The search covers 11 crystals of four elements, with the goal of a band gap of 3.14 eV within 0.10 eV. One candidate at a time is calculated with HSE06@PBE, run in GPAW. Structural relaxation was carried out in advance with PBEsol, and the values were calculated for those structures. For all candidates, the mean atomic mass is known in advance, as shown below.

```
candidate    structure  mean atomic mass (u)
SrHfAl2O6        I-42m                 41.61
BaSrLi2P2         Imm2                 50.13
CaZr2PbS6         Pmm2                 62.21
YTaSi2O8           I-4                 37.83
Sr2HfSnO6         Pmna                 56.84
HfAl2PbO6        I-42m                 53.56
Sr4Zr3HfO12       P4/m                 49.73
MgZnIn4O8        F-43m                 48.35
AlInHgTe4          I-4                121.83
K2CdPbCl6       P4/mmm                 61.05
Al4Sb2AsP         Pmm2                 57.17
```

In earlier results for crystals of four elements, candidates with a higher mean atomic mass have mostly had a smaller band gap. This is used here to narrow the choice.

Starting with Al4Sb2AsP, we obtain 1.26 eV.

As the result falls short of the target, we turn to a crystal with a lower mean atomic mass, namely YTaSi2O8 (37.83 u), which yields 5.40 eV.

A straight line through the last two results puts the target at a mean atomic mass of about 48.39 u. Of the crystals left, MgZnIn4O8 comes nearest (48.35 u), and it gives 3.19 eV.

This crystal meets the requirement, and the search is complete after three runs.